Among 10 crystals of space group Pm that contain nitrogen, we look for one whose band gap is 1.1 eV, to within 0.1 eV. Each candidate is calculated in turn with PBE, using Quantum ESPRESSO 7.5.

The following table lists the known mean atomic mass of every candidate.

```
candidate     mean atomic mass (u)
Lu2AlGaIn2N6                 63.36
HfSi3Pb2N8                   56.37
Al2GaIn5N8                   50.62
Hf2Si3PbN8                   54.32
Si2GeN4                      26.40
AlInB2N4                     27.43
ZrSi2Ge3N8                   34.10
Sc3AlN4                      27.23
Ga4As2PN                     59.21
ZrHf3Ti2N6                   67.21
```

For crystals of space group Pm that contain nitrogen, previous results indicate that the mean atomic mass and the band gap tend to move in opposite directions, those with a higher mean atomic mass mostly having a smaller band gap. We use this to pick candidates.

Starting with Al2GaIn5N8, we find a band gap of 0.5 eV. To bring the value up, we move to a lower mean atomic mass and take AlInB2N4, at 27.43 u. The calculation gives 0.8 eV. The result lies below the target. We therefore turn to a crystal with a lower mean atomic mass, namely Si2GeN4 (26.40 u), and obtain 3.5 eV. The result lies above the target. We therefore turn to a crystal with a higher mean atomic mass, namely Sc3AlN4 (27.23 u), and obtain 1.1 eV. This crystal is therefore the one we were looking for.